# Screening crystals of space group Amm2 that contain germanium for a target formation energy

The task is to find which of 10 crystals of space group Amm2 that contain germanium has a formation energy of -0.4568 eV/atom, within 0.1000 eV/atom. The formation energy is calculated for one candidate at a time with PBEsol in VASP. The volume per atom of each candidate is known from earlier calculations and is listed below.

| candidate | volume per atom (Å³) |
|---|---|
| NbW4MoSi8Ge4 | 14.04 |
| Hf2NbGeO8 | 10.76 |
| Ni2Pt4Ge3 | 14.28 |
| Si3Ge2PbC2 | 16.99 |
| Ag4SiGeSb4 | 23.16 |
| Zn2Cu4GeSnSe8 | 22.10 |
| Y4Mg2GeSb3 | 24.84 |
| Ti2Si3Ge | 14.39 |
| ZrHfGe2O8 | 10.47 |
| VMoSi3Ge | 13.36 |

Among crystals of space group Amm2 that contain germanium, a larger volume per atom has in earlier results mostly gone with a higher formation energy, and the choice is made accordingly. The search begins with NbW4MoSi8Ge4, which gives -0.3492 eV/atom. As the result lies above the target, VMoSi3Ge is chosen next for its smaller volume per atom of 13.36 Å³. It yields -0.4543 eV/atom. With this result the target of -0.4568 eV/atom is met within the tolerance, and the search among the crystals ends here.